The aim is to find the thickness of a film with (110) faces at which the surface energy of BN (zinc blende) equals 2.574 J/m², within a tolerance of 0.010 J/m². The calculations use SevenNet-0 in SevenNet 0.13.0. The set of settings at which calculations were possible is limited to 5.1, 6.4, 7.7 and 9 Å.

At 6.4 Å, the initial run yields 2.541 J/m². The value lies below the target. To establish the direction in which to proceed, a second run is made at 7.7 Å, with the result 2.576 J/m². The calculation at 7.7 Å, giving 2.576 J/m², meets the target, and no further runs are required.